# Which strain along [0001] under uniaxial stress gives MoN (P6_3/mmc) the density we want?

Using PET-OMAD-S in UPET 0.3.1, I look for the strain along [0001] under uniaxial stress at which the density of MoN (P6_3/mmc) equals 9.30 g/cm³, within 0.01 g/cm³. Keep in mind that the calculations cover just -4.5, -3, -1.5 and 0 %. Values in between were not computed.

My first run, at −3 %, gives 9.40 g/cm³.

The current result is too high. I use the fact that stretching a crystal usually lowers its density to choose the side, and run 0 %. The result is 9.30 g/cm³.

That is close enough to 9.30 g/cm³, and the search ends.